Matching a target net spin moment per atom within a set of crystals of space group Cmmm

To find a crystal with a net spin moment per atom of 0.30 μB (tolerance 0.06 μB) among 10 crystals of space group Cmmm, we calculated candidates individually with WC in FLEUR. Structural relaxation had been carried out beforehand with PBEsol.

For each candidate, the table below lists the density of states near the Fermi level from earlier calculations.

```
candidate  DOS within 0.2 eV of the Fermi level (states/eV per atom)
CoCu3                                                           0.69
MnCo2Ni5                                                        1.18
TaRuO4                                                          0.64
HfVSe4                                                          0.65
Fe3Ni                                                           1.15
Mn3Zn2Au                                                        0.86
MnCo2Pd5                                                        0.94
MnCo2Pt5                                                        1.03
MnPt5                                                           1.05
NbVO4                                                           0.54
```

For crystals of space group Cmmm, earlier results indicate that the net spin moment per atom is mostly larger where the density of states near the Fermi level is higher. This served as a guide in the search. Starting with MnCo2Pd5, we obtain a net spin moment per atom of 1.13 μB. With the value above the target, we turned to HfVSe4, whose density of states near the Fermi level is lower at 0.65 states/eV per atom, giving 0.18 μB. Assuming a linear relation between the last two points, the target corresponds to a density of states near the Fermi level of roughly 0.69 states/eV per atom. Among the candidates left, CoCu3 is closest at 0.69 states/eV per atom, and it yields 0.32 μB. Since its value matches the target of 0.30 μB within the tolerance, this crystal is the one that was looked for.